Calculations with PBEsol in Quantum ESPRESSO 7.5 were run to find the biaxial strain in the (001) plane that brings the band gap of AlGa2BN4 (P-42m) to 2.877 eV, within 0.004 eV. For this search, the permitted settings are 0, +0.75, +1.5 and +2.25 % and no others.

The search begins at +0.75 %, which gives 2.851 eV.

This is below the target, and one run does not show which way to go, so a second run is made at 0 %. It gives 2.880 eV. Since the result falls within the tolerance of the target, the search ends.